## Looking for a target transverse speed of sound among crystals that contain tin

Goal: among 13 crystals that contain tin, find one whose transverse speed of sound is 3.65 km/s, allowing 0.09 km/s either way. We run vdW-DF-cx in SIESTA for one candidate at a time.

For each candidate, the mean nearest-neighbour distance is already known from earlier calculations:

```
candidate          structure  mean nearest-neighbour distance (Å)
Si3Sn                  P-4m2                                 2.46
KLaSn2O6              P4/mmm                                 2.21
GeSnPb2                P-4m2                                 2.83
ZnCuAgSnS4               I-4                                 2.35
Cu2ZnSnS4              I-42m                                 2.32
OsSnSe                Pmn2_1                                 2.53
Sn2SeS                  R-3m                                 2.95
CdSn2Se2S               P3m1                                 2.88
SiSnC2                 P-4m2                                 2.00
LiMgPdSn               F-43m                                 2.81
Li2SnPb               P4/mmm                                 3.03
CsSnBr3     cubic perovskite                                 3.16
SnTe               rock salt                                 3.18
```

The choice is guided by a trend seen in earlier results for crystals that contain tin: the ones with a larger mean nearest-neighbour distance mostly have a lower transverse speed of sound.

1. The first candidate is OsSnSe, and its transverse speed of sound comes out as 2.80 km/s.
2. Too low, so the next candidate should have a smaller mean nearest-neighbour distance. We take Cu2ZnSnS4 (2.32 Å) and get 2.50 km/s.
3. The result for Cu2ZnSnS4 went the wrong way, so the mean nearest-neighbour distance alone does not decide it. We continue with the search. Since that falls short, we go for a smaller mean nearest-neighbour distance. SiSnC2, with a mean nearest-neighbour distance of 2.00 Å, gives 4.69 km/s.
4. From the last two results, a straight line suggests a mean nearest-neighbour distance of about 2.15 Å. Among the remaining crystals, KLaSn2O6 with 2.21 Å is closest. It gives 3.71 km/s.

This crystal meets the target of 3.65 km/s within the tolerance, and the search ends.